### A search over the biaxial strain in the (001) plane for a chosen volume per atom of ZrHf3O8 (Amm2)

For ZrHf3O8 (Amm2), the goal is a volume per atom of 11.47 Å³ within 0.02 Å³, and MACE-MPA-0+D3(BJ) calculations in MACE 0.3.16 are used to find the biaxial strain in the (001) plane that achieves it. Runs were possible at -0.8, 0, +0.8 and +1.6 % and at no other settings, which limits the question to these points.

Starting at 0 %, the calculation returns 11.18 Å³.

The value so far was too low. Because stretching a crystal usually gives it more volume, the next run used +1.6 %, which gave 11.48 Å³.

This lies within the tolerance, so the search ends here.

Between the calculated points, a value of exactly 11.47 Å³ would correspond to about +1.547 %.